### Target in-plane stress of SiTe2 (Ibam): scan over biaxial strain in the (001) plane

The task was to find the biaxial strain in the (001) plane at which the in-plane stress of SiTe2 (Ibam) reached -0.21 GPa, within 0.04 GPa. This was answered with calculations using r2SCAN+D3(BJ) in the unnamed code. The available settings were -1.5, -0.75, +0.75 and +1.5 %, and no runs were made at other values.

We started at -1.5 %, which gave -0.44 GPa. The next setting followed from physics: more stretching needs more tensile stress. As the value was too low, we ran -0.75 %, which gave -0.20 GPa. With -0.20 GPa at -0.75 %, the target of -0.21 GPa was met, after two runs. From interpolation between the runs, the setting for exactly -0.21 GPa was estimated at about -0.781 %.